## Crystals that contain scandium screened by transverse speed of sound

With SevenNet-0 in SevenNet, 13 crystals that contain scandium are calculated one at a time until a transverse speed of sound within 0.100 km/s of 0.869 km/s is found.

For each candidate the mean atomic mass is known in advance. The table gives these values.

| candidate | mean atomic mass (u) |
|---|---|
| YScSiGeO7 (P1) | 31.51 |
| ScNi2Ge2 (I4/mmm) | 61.52 |
| ScAl2SbO6 (R3) | 31.67 |
| LaScAl4 (Pmma) | 48.63 |
| Sc3GaN4 (R-3m) | 32.58 |
| ScGa2InO6 (P-3m1) | 39.52 |
| ScPt (CsCl type) | 120.02 |
| Sc2Os2O7 (Fd-3m) | 52.94 |
| LuScAl2Se6 (P2_1/c) | 74.77 |
| La2ScGaO6 (P-6m2) | 48.85 |
| Sc3Al2InN6 (Cm) | 32.31 |
| NaScF4 (R-3m) | 23.99 |
| ScAlIn2O6 (P-6m2) | 39.76 |

Among crystals that contain scandium, earlier calculations indicate that a higher mean atomic mass usually goes with a lower transverse speed of sound, and the search is guided accordingly.

The search starts with Sc2Os2O7, which gives 3.019 km/s.

Above target. Next: ScPt, higher mean atomic mass (120.02 u). Result: 0.873 km/s.

The result matches the target of 0.869 km/s, so this crystal is the one looked for, found after two runs.